**Search for a specified band gap among crystals that contain chlorine**

Calculations with r2SCAN+D4 in the unnamed code are used to search 12 crystals that contain chlorine for a band gap of 6.3 eV, within 0.2 eV. One candidate is calculated at a time. Each candidate is listed below together with its known mean atomic mass.

| candidate | mean atomic mass (u) |
|---|---|
| CaCl2 (P4_2/mnm) | 36.99 |
| ScCl3 (R-3) | 37.83 |
| ZrCl2 (R3m) | 54.04 |
| MgCl2 (R-3m) | 31.74 |
| WCl6 (R-3) | 56.65 |
| CsCl (CsCl type) | 84.18 |
| CrCl2 (Pnnm) | 40.97 |
| CuCl2 (C2/m) | 44.82 |
| WCl4 (C2/m) | 65.13 |
| NiCl2 (R-3m) | 43.20 |
| AlCl3 (C2/m) | 33.33 |
| KCl (rock salt) | 37.27 |

Earlier results for crystals that contain chlorine show that those with a higher mean atomic mass mostly have a smaller band gap. This guides the choice of the next candidate.

A first calculation, for CsCl, gives 5.9 eV. With the result too low, a candidate with a lower mean atomic mass is selected, namely WCl4 at 65.13 u. It yields 0.4 eV. The calculation for WCl4 runs against the rule of thumb, moving the result away from the target. Other influences besides the mean atomic mass must be present. The search continues. Since the result falls short of the target, the next candidate should have a lower mean atomic mass. This is MgCl2 (31.74 u), which gives 6.4 eV. This is the crystal that was sought, and the search ends.